In this section I look among 13 crystals of the Cu3Au type for one whose Fermi velocity is 2.3 ×10⁵ m/s, to within 0.4 ×10⁵ m/s. Each candidate was calculated in turn with PBE, using Quantum ESPRESSO. From earlier calculations, the volume per atom of each candidate is already known. I list these values in the following table.

```
candidate  volume per atom (Å³)
MgAg3                     17.98
LaIn3                     27.60
Cd3Pd                     19.18
PtW3                      15.85
LaBi3                     31.65
AlPt3                     15.00
VPt3                      14.99
NbRu3                     14.74
Ag3Au                     17.79
TiZn3                     15.07
CuAu3                     16.51
ZnAg3                     17.03
LaPd3                     18.98
```

Earlier results for crystals of the Cu3Au type show that those with a larger volume per atom mostly have a higher Fermi velocity. I use this to guide the choice of the next candidate.

For Cd3Pd, the first candidate, I obtain 11.9 ×10⁵ m/s. This is too high, so I turned to a crystal with a smaller volume per atom: VPt3, whose volume per atom is 14.99 Å³. It gives 2.5 ×10⁵ m/s. I stop here, since this crystal meets the target of 2.3 ×10⁵ m/s.